This section locates, by MACE-MPA-0 calculations in MACE, the strain along [100] under uniaxial stress for which the uniaxial stress of Sr3Ru2O7 (I4/mmm) equals -1.934 GPa within 0.200 GPa. Calculations are available only at -2, -1, +1 and +2 %.

Starting at -1 %, we obtain -1.143 GPa. It is known that more stretching needs more tensile stress. As the result was too high, the search moved to -2 % and obtained -2.384 GPa. The target of -1.934 GPa lies between the results for -2 % and -1 %, which are neighbouring settings, but neither is within the tolerance. The closer one is -2 %, with -2.384 GPa. Linear interpolation between the two reaches the target at about -1.6 %.